### MgCO3 (R-3c): mean nearest-neighbour distance against biaxial strain in the (0001) plane

We look for the biaxial strain in the (0001) plane at which MgCO3 (R-3c) has a mean nearest-neighbour distance of 1.4563 Å. A deviation of up to 0.0004 Å is accepted. Each run is a TPSS calculation with VASP. Only the settings -1, -0.5, 0, +0.5 and +1 % are available for runs.

The first run, at +1 %, gives 1.4646 Å. The last result is too high. The relevant physics is that stretching a crystal usually moves its atoms apart. +0.5 % lies on the side this suggests. Its result is 1.4625 Å. A straight line through the last two points hits the target near -0.98 %. Running at -1 %, the closest setting, gives 1.4563 Å. This value is close enough to the target of 1.4563 Å. The search took three runs.